This page records a search for the strain along [0001] under uniaxial stress that gives ZnHgSe2 (P3m1) a uniaxial stress of −0.9 GPa, within 0.2 GPa. All runs were made with PBEsol in VASP 6.6.1. Only the settings -2, -1, +1 and +2 % can be used for the runs.

At +2 %, a value of 1.6 GPa is found in the first run.

It is known that more stretching needs more tensile stress. With the current value too high, the search was therefore moved to −1 %, which gave −0.8 GPa. The target of −0.9 GPa is reached within the tolerance. No further settings were tried.